In this example we ask at which pressure the density of Ge4TeSeS2 (I-4m2) reaches 5.3 g/cm³, within 0.1 g/cm³. We answer the question with calculations using PBE in VASP. Only the settings 0, 2, 4 and 8 GPa are available for the calculations.

We begin at 0 GPa and obtain 5.1 g/cm³. The value so far is too low. We know that pressure raises the density, so the next setting to try is 4 GPa. It gives 5.5 g/cm³. A linear estimate from the last two runs places the target near 2.0 GPa. The closest setting we can use is 2 GPa, and there the result is 5.3 g/cm³. Since this value is close enough to the target of 5.3 g/cm³, the search is complete. It took three runs.